This page records a search among 13 crystals of space group P4/mmm for a formation energy of -0.6607 eV/atom (tolerance 0.1000 eV/atom). Each candidate was calculated individually with r2SCAN as implemented in GPAW 26.7.0.

The mean atomic mass is available for all candidates and is tabulated here.

```
candidate	mean atomic mass (u)
AgBiTe2	143.0
SrHf2SnO6	65.9
K2SnPbF6	51.8
La2LuAlO6	57.6
HfNbCN	74.4
ScTaPb2O6	73.6
SrCaHf2O6	58.1
ZnRu2Ge	85.0
Ge2SnSe3	83.5
Cs2IBr	118.2
LuYTl6	186.3
Al4CuRh	45.7
PtPbTeSe	152.2
```

In earlier results for crystals of space group P4/mmm, crystals with a higher mean atomic mass have mostly shown a higher formation energy. This observation is used to choose among the candidates.

The first candidate is ZnRu2Ge, whose formation energy comes out as -0.1245 eV/atom. As the result exceeds the target, the search moves to a lower mean atomic mass. The next candidate, SrHf2SnO6 (65.9 u), yields -3.0671 eV/atom. The last two results define a straight line. It reaches the target at a mean atomic mass of about 81.5 u. Among those left, Ge2SnSe3 is closest, at 83.5 u, and gives -0.2023 eV/atom. Linear estimate from the last two results: a mean atomic mass of about 80.7 u. The closest remaining candidate is HfNbCN, at 74.4 u. It gives -1.2013 eV/atom. No untried candidate has a mean atomic mass in the range from 74.4 u to 83.5 u, which is where the results so far and the guiding rule place the wanted crystal. The search therefore stops here. The nearest value obtained was -0.2023 eV/atom, for Ge2SnSe3.